### Control of the band gap of KAs2HO6 (P2_1/c) through the biaxial strain in the (100) plane

The question here is at which biaxial strain in the (100) plane the band gap of KAs2HO6 (P2_1/c) reaches 2.619 eV, within 0.004 eV. I answered it with PBE calculations in Quantum ESPRESSO. Only a fixed set of settings could be run, namely 0, +1.2, +2.4 and +3.6 %.

The first run, at 0 %, gave 2.738 eV. At the extreme setting used first, the result came out too high. This left settings on one side only, and the following run, at +1.2 %, gave 2.686 eV. A linear estimate from the last two results puts the target near +2.7 %. I used the closest available setting, +2.4 %, which gave 2.630 eV. Since the value moved toward the target but fell short, I went further, to +3.6 %, and obtained 2.619 eV. This falls within the tolerance, and the search was complete.